# Target volume per atom for Al3SbAs2 (P3m1): a scan over biaxial strain in the (11-20) plane

The aim is to find the biaxial strain in the (11-20) plane at which the volume per atom of Al3SbAs2 (P3m1) reaches 24.7 Å³, within 0.1 Å³. Calculations with PBE in VASP 6.6.1 answer this. Only the settings -4.5, -3, -1.5 and 0 % were available for the runs.

A first calculation at 0 % returns 25.7 Å³. The value obtained so far is too high. Since stretching a crystal usually gives it more volume, the search moves to -1.5 %. This run gives 25.2 Å³. A linear estimate from the last two points puts the target near -3.0 %. We run at -3 %, the closest setting available. The result is 24.7 Å³. The result is within the tolerance. No further runs are needed.